The task was to find the share of Te replaced by Se at which the formation energy of ZnCd3Te3S (Amm2) reached −0.71 eV/atom, within 0.02 eV/atom. This was determined with HSE06 calculations in VASP 6.6.1. The calculations could be set up at 0, 33.3, 66.7 and 100 % and at no other settings.

At 66.7 %, the initial run yielded −0.67 eV/atom.

The result exceeded the target, and a single run did not show which way to go. A second run at 33.3 % gave −0.61 eV/atom.

A straight line through the last two runs reached the target at about 89 %. The nearest available setting was 100 %, which gave −0.76 eV/atom.

Although −0.71 eV/atom fell between the results for 66.7 % and 100 %, neither was within the tolerance, and these two settings were adjacent. The closest run was 66.7 %, which gave −0.67 eV/atom. By linear interpolation, the target corresponded to about 81 %.